## FeCu (R-3m): adjusting thickness of a film with (11-20) faces to reach a chosen mean nearest-neighbour distance

At which thickness of a film with (11-20) faces does FeCu (R-3m) have a mean nearest-neighbour distance of 2.4987 Å, within 0.0005 Å? We answer this question with EAM calculations in LAMMPS 22 Jul 2025. The calculations are possible at 4.9, 6.2, 7.4 and 8.7 Å and at no other setting.

The first run, at 4.9 Å, gives 2.4901 Å.

I start at one end of the range, and the result falls short. This leaves settings on one side only. With 7.4 Å, the value becomes 2.4988 Å.

The search stops here, with two runs in total, because this value matches 2.4987 Å closely enough.